We look for an elastic constant C13 of 33 GPa, within 4 GPa, among 16 crystals of 5 elements, calculating one candidate at a time with MACE-MPA-0+D3(BJ) in MACE 0.3.16.

Here is the mean nearest-neighbour distance of each candidate, as found in earlier calculations.

\begin{tabular}{lrr}
\hline
candidate & structure & mean nearest-neighbour distance (Å) \\
\hline
KLiTaNbO6 & R3 & 2.0133 \\
LaYScAlO6 & R3 & 2.0118 \\
MgTiCdSnO6 & R3 & 2.0118 \\
HfZnCdGeO6 & R3 & 1.9738 \\
NaLiTaNbSe6 & R3 & 2.5221 \\
Ba2Ca2BiPS & I4mm & 2.9407 \\
BaNa2MgN2O8 & P-3 & 1.6733 \\
Na2GaH4ClO4 & P4/nmm & 1.3967 \\
Zn2AlGaIn2O8 & R3m & 1.9769 \\
Al2AsCNO & R-3m & 1.9645 \\
LiTaNbAgO6 & R3 & 1.9878 \\
KLaHfSnO6 & P4/mmm & 2.1991 \\
LuAl2CNO & R-3m & 1.9787 \\
Ba2Ca2BiAsS & I4mm & 2.9598 \\
Zn2Cd2TeSe2S & P3m1 & 2.5077 \\
Al6In2Te2Se3S3 & P3m1 & 2.5166 \\
\hline
\end{tabular}

Among crystals of 5 elements, a larger mean nearest-neighbour distance mostly goes with a lower elastic constant C13, according to earlier results. This helps us choose.

Candidate one is Zn2AlGaIn2O8, and its elastic constant C13 is 118 GPa. Since the value is too high, the next candidate has a larger mean nearest-neighbour distance: Ba2Ca2BiPS with 2.9407 Å, giving 11 GPa. Too low. We pick a crystal with a smaller mean nearest-neighbour distance, NaLiTaNbSe6 (2.5221 Å), and get 34 GPa. So this is the crystal we wanted, found after three runs.